At which pressure does the density of ReWS4 (P2_1/m) come to 7.841 g/cm³, within 0.020 g/cm³? I answered this with calculations using r2SCAN+D3(BJ) in VASP. Only 0, 1, 2 and 3 GPa can be used as settings.

The first run, at 0 GPa, gives 7.533 g/cm³. At this point the result was too low. It is known that pressure raises the density, so the next run used 1 GPa and gave 7.705 g/cm³. A linear estimate from the last two points gives about 1.8 GPa, so I chose the nearest available setting, 2 GPa. This yields 7.846 g/cm³. That is close enough to the target of 7.841 g/cm³, and no further runs were needed.

The following table gives the complete sequence of runs described above.

| pressure (GPa) | density (g/cm³) |
|---|---|
| 0 | 7.533 |
| 1 | 7.705 |
| 2 | 7.846 |